The question is at which strain along [100] under uniaxial stress the band gap of Al5AsP4 (Imm2) reaches 1.234 eV, within 0.020 eV. I answer it with WC calculations in SIESTA. The settings open to me are -3, -2, -1 and 0 %. Nothing in between can be run.

At 0 % the result is 1.298 eV.
The first run was at the end of the setting range, and its value was too high. With only one direction left, I moved to -2 %, which gave 1.092 eV.
A straight line through the last two runs reaches the target at about -0.6 %. The nearest available setting is -1 %, which gives 1.198 eV.
I found no setting that works. -1 % and 0 % are adjacent settings whose results bracket 1.234 eV, yet both miss it by more than the tolerance. The nearer one is -1 %, at 1.198 eV. Linear interpolation puts the target at roughly -0.6 %.